Using PBEsol in Quantum ESPRESSO, we determined the strain along [0001] under uniaxial stress required for the volume per atom of GaInO3 (R3c) to equal 11.123 Å³ within 0.010 Å³. Runs are available at 0, +1.5, +3 and +4.5 % and at no other settings.

We began at 0 %, which yielded 11.024 Å³.

The value obtained so far was too low. Since stretching a crystal usually gives it more volume, the next run used +1.5 %, which gave 11.119 Å³. The result is within the tolerance, and no further runs were needed. In total the search took two runs.